We search 12 crystals that contain oxygen for a bulk modulus of 180 GPa, allowing 6 GPa. One candidate at a time is calculated with PBEsol in VASP.

Before the search, the formation energy of each candidate is known from previous calculations, as listed below.

\begin{tabular}{lr}
\hline
candidate & formation energy (eV/atom) \\
\hline
AlGaIn2O6 (P-6m2) & -2.10 \\
KLaHf2O6 (P4/mmm) & -3.40 \\
NaNbO3 (R3c) & -2.61 \\
YIn2Cu3O6 (C2/m) & -1.59 \\
Ca6SiSnO2 (Fm-3m) & -1.63 \\
BaTaNO2 (P4/mmm) & -2.42 \\
SiO2 (I4\_1/amd) & -2.76 \\
Ba2TaSnO6 (P4/mmm) & -2.65 \\
CsKBi2O6 (Fm-3m) & -1.12 \\
LaPO4 (I4\_1/amd) & -3.12 \\
LuYTa2O8 (P2) & -3.39 \\
RbO2 (I4/mmm) & -0.86 \\
\hline
\end{tabular}

Earlier results hold a useful trend for crystals that contain oxygen. Their bulk moduli mostly fall as their formation energies rise, so a higher formation energy points to a lower bulk modulus, and this guides the choice.

Starting with LaPO4, the bulk modulus comes out as 124 GPa. Too low, so we move to a lower formation energy. For KLaHf2O6, with -3.40 eV/atom, the result is 179 GPa. This is the crystal sought. It was found after two runs.